### GaP (wurtzite): the thickness of a film with (11-20) faces needed for a target ionisation energy

Calculations with PBE in Quantum ESPRESSO determine at which thickness of a film with (11-20) faces the ionisation energy of GaP (wurtzite) reaches 5.54 eV, to within 0.02 eV. Only the settings 3.9, 5.8, 7.8 and 9.7 Å can be computed.

Run one, at 3.9 Å: 5.78 eV. The opening run, at an extreme setting, gave too high a value. That leaves settings on a single side. Next is 7.8 Å, with a result of 5.55 eV. This is within the tolerance, so the search ends.